At what shear strain between [100] and [010] does Ge3Sn2Te5 (C2/m) have a mean nearest-neighbour distance of 3.0026 Å, within 0.0020 Å? This is determined by calculation, using MACE-MPA-0 in MACE 0.3.16. Only the settings 0, +1.2, +2.4 and +3.6 % are available for calculation.

Starting at 0 %, the value obtained is 3.0411 Å. Because the first setting was at the edge of the range and its value was too high, the remaining settings all lie in one direction. +1.2 % follows and returns 3.0294 Å. A straight line through the last two runs reaches the target at about +3.9 %. The nearest available setting is +3.6 %, which gives 3.0039 Å. That lies within tolerance, and no further runs are needed.